Searching crystals that contain zinc for a target elastic constant C11

The elastic constant C11 of 10 crystals that contain zinc is calculated one by one with MACE-MPA-0 in MACE until one comes within 10.00 GPa of 387.57 GPa.

For each candidate, the volume per atom is already known from earlier calculations and is given below.

```
candidate    structure  volume per atom (Å³)
Zn5CdSe4S2          R3                23.523
Zr2ZnPt           P4mm                18.736
ZnCo3PdPt3        P4mm                13.739
LiZnFe2As2        P4mm                14.431
MnZnTe2          P-3m1                24.546
MgZn4O5          I-4m2                12.380
Ta2ZnO6       P4_2/mnm                11.888
Mg3ZnO4           P3m1                12.225
V4ZnC3        P6_3/mmc                10.528
MnZn2Al2Ni3     P4/mmm                12.359
```

Since earlier results for crystals that contain zinc show that those with a larger volume per atom mostly have a lower elastic constant C11, the volume per atom of each candidate offered a guide to where its elastic constant C11 would lie.

Starting with MnZnTe2, the calculation gives 65.57 GPa. The result is too low. Turning to a smaller volume per atom, the next candidate is V4ZnC3 (10.528 Å³), which gives 389.10 GPa. With this, the search has found the crystal it was looking for after two runs.